Task: find the pressure that brings the density of CdPbTeSe (R3m) to 7.902 g/cm³ (tolerance 0.050 g/cm³). Method: PET-OMat-S, program: UPET. The calculations are restricted to the settings 0, 2, 4, 6 and 8 GPa.

Starting at 2 GPa gives 7.754 g/cm³. The current result is too low. It is known that pressure raises the density. The search therefore moves to 4 GPa, which yields 8.021 g/cm³. No setting meets the tolerance. The target 7.902 g/cm³ lies between the results for 2 GPa and 4 GPa, which are neighbours, but neither result is close enough. The closest is 4 GPa, with 8.021 g/cm³. A straight line between the two results reaches the target at about 3.1 GPa.